## Adjusting the biaxial strain in the (001) plane to reach a target strain normal to the plane in LiSbSe2 (Cm)

The question was at which biaxial strain in the (001) plane the strain normal to the plane of LiSbSe2 (Cm) comes to −1.5 %, within 0.2 %. I answered it by calculations with LDA in VASP 6.6.1. Runs are possible only at the following settings: -3, -1.5, +1.5 and +3 %.

The first run, at −1.5 %, gave 0.9 %. With the result too high, I relied on the fact that a crystal that is stretched in a plane usually gets thinner across it. That points towards +1.5 %, which gave −0.8 %. On a straight line through the two latest runs, the target falls at about +2.7 %. The run at +3 %, the closest available, gave −1.5 %. As this is within the tolerance, no further runs were needed. The search took three runs in total.